The aim is to find, among 8 crystals that contain nitrogen, one with a minimum direct gap of 5.5 eV ± 0.1 eV. Candidates are calculated one by one with HSE06+D3(BJ) in the unnamed code. Before these calculations, all structures had been relaxed with PBEsol. We already have the mean atomic mass for every candidate, as follows.

```
candidate,mean atomic mass (u)
Sc4InN5 (C2/m),36
Sc3Ga2InN6 (Cm),39
SrTaNO2 (Pmc2_1),63
SiGe4SnN8 (R3m),39
GaAlN2 (P3m1),31
AlN (wurtzite),20
Y3InN4 (C2/m),55
AlN (zinc blende),20
```

The choice is guided by earlier results for crystals that contain nitrogen. In these, the minimum direct gap is mostly smaller where the mean atomic mass is higher.

SiGe4SnN8 is calculated first. The minimum direct gap is 2.8 eV.

To bring the value up, a crystal with a lower mean atomic mass is chosen. This is AlN (wurtzite) (20 u), which gives 5.5 eV.

This crystal matches the target. No further candidates are needed.